Search over the pressure for ZnSe (zinc blende), target maximum zone-centre phonon frequency without LO shift 225 cm⁻¹, tolerance 1 cm⁻¹. Method LDA, program Quantum ESPRESSO. Settings that can be run are limited to 0, 0.5, 1 and 2 GPa.

Starting at 0.5 GPa, the result is 222 cm⁻¹. Too low. One run does not show which way to go, so a second run at 0 GPa: 220 cm⁻¹.

A linear estimate gives about 1.25 GPa. Run at 1 GPa, nearest possible: 225 cm⁻¹. The target was 225 cm⁻¹, and this result is within tolerance. Done.